For ZrTiI8 (C2), the biaxial strain in the (100) plane is adjusted until the calculated density lies within 0.01 g/cm³ of 4.95 g/cm³. All runs use r2SCAN+D3(BJ) in GPAW. The set of permitted settings is restricted to -1.5, -1, -0.5 and 0 %.

Run 1: at -1.5 %, result 4.99 g/cm³. It is known that stretching a crystal usually lowers its density. With the present value too high, the next run uses -0.5 % and gives 4.91 g/cm³. A straight line through the last two runs reaches the target at about -1.00 %. The nearest available setting is -1 %, which gives 4.95 g/cm³. The deviation from 4.95 g/cm³ is within the tolerance. The search is complete after three runs.

The runs are summarized in the following table, in chronological order.

| strain (%) | density (g/cm³) |
|---|---|
| -1.5 | 4.99 |
| -0.5 | 4.91 |
| -1 | 4.95 |